# Finding the share of In replaced by Ge that gives InBi (P4/nmm) a target lattice parameter c

We search for the share of In replaced by Ge at which the lattice parameter c of InBi (P4/nmm) reaches 4.864 Å within 0.006 Å, computing each run with PBEsol in VASP 6.6.1. We restrict the calculations to the settings 0, 6.25, 12.5 and 25 %, since the setup admits no others.

The first run, at 12.5 %, gives 4.779 Å. Too low. A single run gives no direction, so we add a run at 6.25 %, which yields 4.822 Å. The last two runs define a line that meets the target at roughly 0.1 %. We take the nearest setting, 0 %, and get 4.868 Å. The result meets the target of 4.864 Å within the tolerance, so the search stops here.